We searched for the share of Te replaced by Se that brought the lattice parameter a of Bi2Te2S (R-3m) to 7.26 Å, within 0.02 Å, using r2SCAN+D3(BJ) calculations performed with VASP. The grid of settings comprised 0, 25, 50, 75 and 100 % only.

The search began at 25 %, where the value was 7.29 Å. As the first result lay above the target and its dependence on the setting was not yet known, the next run was made at 75 %. This gave 7.15 Å. Because the target fell between the results for 25 % and 75 %, the search continued at 50 %, which lies between them. The result was 7.21 Å. Although the target of 7.26 Å fell between the results of the adjacent settings 25 % and 50 %, neither was within the tolerance. The nearest result was 7.29 Å, obtained with 25 %. Interpolating linearly gave an estimate of about 34 % for the target.